## Matching a wanted cohesive energy within a set of crystals that contain germanium

Which of 10 crystals that contain germanium has a cohesive energy of 2.9 eV/atom, within 0.1 eV/atom? The cohesive energy is calculated for one candidate at a time with Hartree-Fock in VASP. The geometries were not optimised in these runs but taken from relaxations performed with r2SCAN. Each candidate is listed below together with its known mean atomic mass.

```
candidate  structure  mean atomic mass (u)
Cd2SiGeN4        I-4                    48
Ca2SiGeO6      Fm-3m                    28
Ba2SiGeN4        I-4                    54
Sr2SiGeO6      Fm-3m                    37
Ca2SiGeN4        I-4                    30
Si4GeC5         P3m1                    25
Mg2SiGeN4        I-4                    26
ZnGeO3           R3c                    37
Sr2SiGeN4        I-4                    41
AgGeBO4          I-4                    36
```

For crystals that contain germanium, previous results indicate that the cohesive energy is mostly lower where the mean atomic mass is higher. The choice of candidates is guided accordingly. The search starts with ZnGeO3, and the result is 2.5 eV/atom. Being too low, the last result points to a lower mean atomic mass. Ca2SiGeN4, with 30 u, is calculated next and gives 2.9 eV/atom. This crystal therefore meets the requirement, and the search concludes after two runs.